The aim is to find the pressure at which the volume per atom of Al3In2P4N (R3m) reaches 19.537 Å³, within 0.090 Å³. This is determined by calculations with LDA in CP2K. Calculations are available only at the following settings: 0, 2, 4 and 6 GPa.

At 0 GPa, the first run yields 19.786 Å³. It is known that pressure lowers the volume per atom. As the value was too high, the search moved to 2 GPa, and the result was 19.352 Å³. The search ends without a match. The settings 0 GPa and 2 GPa are adjacent, and their results bracket the target of 19.537 Å³, yet both fall outside the tolerance. The closest result, 19.352 Å³, belongs to 2 GPa. A straight line between the two results meets the target at approximately 1.1 GPa.